Determination of the share of Si replaced by Li that gives SiO2 (I-42d) a prescribed maximum gap near the Fermi level

Calculations with LDA in SIESTA are used to find the share of Si replaced by Li at which the maximum gap near the Fermi level of SiO2 (I-42d) comes to 5.18 eV, allowing a deviation of 0.08 eV. Before these calculations, the structures were relaxed with a different method, r2SCAN. It should be understood that results can be obtained solely at 0, 6.25, 12.5 and 25 %.

At 25 %, the starting point, the result is 4.55 eV. A value that is too low at the extreme setting used first confines the search to one side. Accordingly, the next run is made at 6.25 % and gives 5.37 eV. According to a straight line through the last two points, the target lies at about 10.6 %. Of the available settings, 12.5 % is nearest. It yields 5.16 eV. The result is thus close enough to the target, and the search is complete after three runs.